Which share of Fe replaced by Cr gives Fe2CoO4 (spinel) the wanted formation energy

This search finds the share of Fe replaced by Cr that gives Fe2CoO4 (spinel) a formation energy of -1.225 eV/atom, within 0.030 eV/atom. Each run is a PBE calculation in VASP 6.6.1. Calculations are available only at 0, 25, 50, 75 and 100 %.

Starting at 75 %, the value is -1.487 eV/atom.

One run cannot show the direction for a value below the target. A run at 100 % is added and gives -1.622 eV/atom.

A straight line through the last two runs reaches the target at about 26 %. The nearest available setting, 25 %, gives -1.235 eV/atom.

That result meets the target of -1.225 eV/atom within the tolerance. The search stops after three runs.

Each run mentioned above appears in the table below, earliest first.

```
share replaced (%)  formation energy (eV/atom)
75                                      -1.487
100                                     -1.622
25                                      -1.235
```